# Search over pressure for a chosen volume per atom in Li2S (antifluorite)

The aim is to find the pressure at which the volume per atom of Li2S (antifluorite) reaches 14.1 Å³, to within 0.1 Å³. The volume per atom is calculated with PBEsol in VASP. Calculations are available only at the following settings: 0, 1.5, 3 and 6 GPa.

At 0 GPa, the first run yields 15.1 Å³.

As the result to date is too high, and because pressure lowers the volume per atom, the search moves to 1.5 GPa. This gives 14.6 Å³.

A straight line through the last two runs reaches the target at about 3.0 GPa. The nearest available setting is 3 GPa, which gives 14.2 Å³.

This value is acceptable, being within the tolerance, and the search concludes with three runs in all.